## Searching crystals that contain beryllium for a chosen density

The question here is which of 9 crystals that contain beryllium has a density of 4.00 g/cm³, within 0.10 g/cm³. The density is calculated one candidate at a time with PET-MAD-S 1.6 in UPET. The table below lists the known mean atomic mass for each of the candidates.

| candidate | structure | mean atomic mass (u) |
|---|---|---|
| MgBe2N2 | P-3m1 | 14 |
| Zn6Be4Te6Se3S | Pm | 73 |
| BeCdSeS | Pmm2 | 58 |
| Li2Be2SbAs | P-6m2 | 38 |
| BePbTeC | I2_12_12_1 | 89 |
| Zn3BeSeS3 | R3m | 48 |
| BeSnP2 | I-42d | 47 |
| Zn2BeS3 | P3m1 | 39 |
| Be3TlBi2P | P-6m2 | 97 |

Among crystals that contain beryllium, a higher mean atomic mass has mostly been found together with a higher density in earlier results, so this helped decide which candidate to try next. The first calculation is for Zn2BeS3 and gives 3.66 g/cm³. The result lies below the target, so BeSnP2 is tried next, as its mean atomic mass is higher (47 u). It gives 3.95 g/cm³. The result is within the tolerance, which means this crystal is the answer, found after two runs.